This section searches 13 films that contain phosphorus for an electron affinity of 3.082 eV, within 0.100 eV. Calculations are done individually with VASP 6.6.1, using PBEsol. Values of band gap for each candidate, from earlier calculations, are listed below.

```
candidate,crystal structure,film,band gap (eV)
InB2P3(100),Imm2,3.4 Å,1.5
BaZn2AsP(101),–,"8 Å, P at the surface",0.7
AlGa4P5(100),I-4m2,7.7 Å,1.1
Ga2In2BiP3(010),Cm,8.2 Å,0.9
RbBa2PCl2(11-20),P-6m2,8.9 Å,0.9
AlIn4Sb2P3(010),Cm,6.4 Å,0.5
InBP2(11-20),R3m,3.6 Å,1.2
Cd2Ge2As3P(110),–,"8 Å, P at the surface",0.6
AlInAsP(010),Pm,10.2 Å,0.8
ZnSiP2(11-20),R3m,7.6 Å,0.5
Li4PC2N3(110),Amm2,8.0 Å,3.0
NaLi5P2(11-20),P3m1,10.8 Å,1.1
In2B2SbP3(11-20),–,"7 Å, Sb at the surface",0.5
```

Earlier results for films that contain phosphorus show that those with a larger band gap mostly have a smaller electron affinity. This guides the choice of candidates. The first candidate is AlInAsP(010). Its electron affinity comes out as 4.448 eV. Too high. Moving to a larger band gap, the next run is InB2P3(100) (band gap 1.5 eV), with a result of 4.008 eV. From a straight line through the two most recent results, the target lies at a band gap of about 3.0 eV. The next run is therefore Li4PC2N3(110) (band gap 3.0 eV), giving 1.887 eV. The search ends without a match. Based on the results so far and the selection rule, the wanted crystal should have a band gap between 1.5 eV and 3.0 eV, but none of the remaining candidates falls in that range. The closest result was that of InB2P3(100), at 4.008 eV.